# The pressure required for a target change in volume per atom of BaZr2PbO6 (Amm2)

The change in volume per atom of BaZr2PbO6 (Amm2) should reach -6.67 %, within 0.20 %. The pressure needed for this is found from PBEsol calculations in CP2K 2026.2. Calculations are available only at the following settings: 3, 6, 9 and 12 GPa.

The first run, at 3 GPa, gives -1.95 %. Because the first setting lay at the limit of the range and the value came out too high, only one side is left to search. The run at 9 GPa gives -5.27 %.

A linear estimate from the last two runs points to about 11.5 GPa. The closest setting available is 12 GPa, which gives -6.72 %. The target of -6.67 % is thus met within the tolerance, and the search stops here.